The task is to find, among 11 crystals that contain phosphorus, a crystal whose band gap is 1.982 eV within 0.090 eV. Each candidate is calculated in turn with PBE0@PBE, using GPAW. The geometries are those obtained by relaxing each crystal with r2SCAN.

The following table gives the known mean atomic mass for every candidate.

```
candidate       structure  mean atomic mass (u)
Al5GaAs3P3           P3m1                 43.53
Al2Ga2SbAs2P         Aem2                 62.00
ZnSnP2              I-42d                 61.51
In6AsP5              C222                 76.56
GaInP2                R3m                 61.62
AlGaInAsP2             Cm                 58.07
BPS4                  I-4                 28.34
GaP           zinc blende                 50.35
KPH2SeO3               Cm                 24.88
BaCd2P2             P-3m1                 84.82
Ga5InP6              P3m1                 54.11
```

The choice of candidate rests on a trend from earlier results for crystals that contain phosphorus. Those with a higher mean atomic mass mostly show a smaller band gap.

The calculation for AlGaInAsP2, the first candidate, gives 2.445 eV. This is too high, so the next candidate has a higher mean atomic mass: GaInP2, at 61.62 u. It gives 2.101 eV. Above the target: the next choice is In6AsP5, with a higher mean atomic mass of 76.56 u, giving 1.633 eV. A straight line through the last two points reaches the target at a mean atomic mass near 65.42 u. Closest among the rest is Al2Ga2SbAs2P, with 62.00 u, giving 2.038 eV. This is the crystal sought. It was found after four runs.